## The uniaxial stress of SrTiO3 (cubic perovskite) versus the strain along [111] under uniaxial stress, and where it meets the target

At what strain along [111] under uniaxial stress does SrTiO3 (cubic perovskite) get a uniaxial stress of 2.5 GPa, within 0.5 GPa? Calculations with rigid-ion Morse in LAMMPS answer that. The available runs are at -1.6, -0.8, +0.8 and +1.6 %, and computing at any other setting was not possible.

Starting at +1.6 %, the result is 4.7 GPa.
The value so far is too high. Since more stretching needs more tensile stress, the next setting to try is −0.8 %, which gave −2.4 GPa.
From a linear estimate through the last two runs, the target should be near +0.86 %. The closest available setting, +0.8 %, gives 2.4 GPa.
Close enough: the result is within tolerance, and three runs were needed in total.